Determination of the biaxial strain in the (100) plane at which Ti7NiSi8 (Cm) attains a target density

For Ti7NiSi8 (Cm), the biaxial strain in the (100) plane giving a density of 4.39 g/cm³, with a tolerance of 0.01 g/cm³, was searched for. The calculations were carried out at the PBE level using CP2K 2026.2. No runs can be carried out except at -0.8, 0, +0.8 and +1.6 %.

A first calculation was made at 0 %, yielding 4.35 g/cm³. A value that is too low has been obtained up to this point. Since stretching a crystal usually lowers its density, the setting -0.8 % is selected next, and the result is 4.39 g/cm³. The target of 4.39 g/cm³ is thus met within the tolerance, and the search is ended after two runs.